The question was which of 14 chlorine-doped crystals comes to a change in volume per atom of 3.831 %, within 0.200 %. I calculated the change in volume per atom one candidate at a time with PET-OMat-S in UPET. From earlier calculations, the distance to the site's neighbours of each candidate is already known, as the table below shows.

| candidate | crystal structure | defect | mean distance to neighbours (Å) |
|---|---|---|---|
| In2Ge2O7 | C2/m | Cl-doped, cell of 33 atoms | 2.2202 |
| MgZnCd3Te5 | R3m | Cl-doped, cell of 30 atoms | 2.9830 |
| Ba2CuSeO2 | P4/mmm | Cl-doped, cell of 24 atoms | 2.2277 |
| AlInO3 | R-3 | Cl-doped, cell of 40 atoms | 2.3699 |
| MgSe | rock salt | Cl-doped, cell of 54 atoms | 2.8644 |
| Mg2Zn2SeS3 | P3m1 | Cl-doped, +1.6% biaxial strain in the (0001) plane, cell of 32 atoms | 2.6666 |
| Hf2TiNbC4 | C2/m | Cl-doped, cell of 32 atoms | 2.5108 |
| CaS | R-3m | Cl-doped, +1.2% biaxial strain in the (111) plane, cell of 32 atoms | 2.9680 |
| MgZnO2 | P3m1 | Cl-doped, cell of 48 atoms | 2.4449 |
| NbBiO4 | Pnna | Cl-doped, cell of 48 atoms | 2.5631 |
| Sn2SeS3 | Imm2 | Cl-doped, cell of 24 atoms | 2.8190 |
| Cs4HI2F | Cmmm | Cl-doped, cell of 32 atoms | 3.3199 |
| TiNb2C3 | Immm | Cl-doped, cell of 30 atoms | 2.5168 |
| ZnS | R3m | Cl-doped, cell of 30 atoms | 2.6236 |

The choice was guided by earlier results for chlorine-doped crystals, where those with a larger distance to the site's neighbours mostly have a smaller change in volume per atom.

1. For Cl-doped MgZnCd3Te5, the first one I calculated, the result was 0.265 %.
2. Since the result was below the target, I moved to Cl-doped AlInO3, with a smaller distance to the site's neighbours of 2.3699 Å, and got 3.836 %.

That makes this crystal the one being looked for, and the search stops here.